To settle which strain along [001] under uniaxial stress yields a volume per atom of 11.48 Å³ for MgTa2O6 (P4_2/mnm), within 0.01 Å³, a series of PBEsol calculations was run in VASP. Because runs can only be performed at -1.6, -0.8, 0, +0.8 and +1.6 %, the question comes down to choosing among these settings.

The first run, at +0.8 %, gives 11.44 Å³. It is known that stretching a crystal usually gives it more volume. Since the value found so far is too low, the search shifts accordingly to +1.6 %, where the result is 11.48 Å³. This result is close enough to the target of 11.48 Å³, and the search stops.